Among 12 lead-doped crystals, a crystal with a substitution energy of 6.79 eV within 0.20 eV is sought. The substitution energy is obtained for one candidate after another from PBEsol calculations in the unnamed plane-wave code. The following table summarises the distance to the site's neighbours of the candidates, taken from earlier calculations.

| candidate | crystal structure | defect | mean distance to neighbours (Å) |
|---|---|---|---|
| Ga2InN3 | Cm | Pb-doped, cell of 24 atoms | 2.23 |
| Zn3Al2SnO8 | Cm | Pb-doped, cell of 28 atoms | 2.19 |
| MoP | WC type | Pb-doped, cell of 36 atoms | 2.64 |
| Ti | P6/mmm | Pb-doped, cell of 36 atoms | 2.99 |
| Sc6In2O | Fm-3m | Pb-doped, cell of 36 atoms | 3.16 |
| TaAl3 | I4/mmm | Pb-doped, cell of 36 atoms | 2.89 |
| InPd3 | I4/mmm | Pb-doped, cell of 32 atoms | 2.84 |
| Nb3Sn | Pm-3n | Pb-doped, cell of 32 atoms | 2.97 |
| AlPt3 | Cu3Au type | Pb-doped, cell of 32 atoms | 2.84 |
| Fe6Ge2B | P-62m | Pb-doped, cell of 27 atoms | 2.59 |
| Ni4Si3Ge | R3 | Pb-doped, cell of 32 atoms | 2.62 |
| Ga2S3 | Cc | Pb-doped, cell of 30 atoms | 2.70 |

The selection relies on a trend seen in earlier results for lead-doped crystals: those with a larger distance to the site's neighbours mostly have a lower substitution energy.

The initial candidate is Pb-doped Nb3Sn, which gives 1.11 eV. With the result too low, a candidate with a smaller distance to the site's neighbours is selected, namely Pb-doped Ga2InN3 at 2.23 Å. It yields 2.28 eV. To raise the result, the next crystal has a smaller distance to the site's neighbours: Pb-doped Zn3Al2SnO8, at 2.19 Å. Its calculation gives 6.89 eV. This crystal matches the target of 6.79 eV within the tolerance. The search ends after three runs.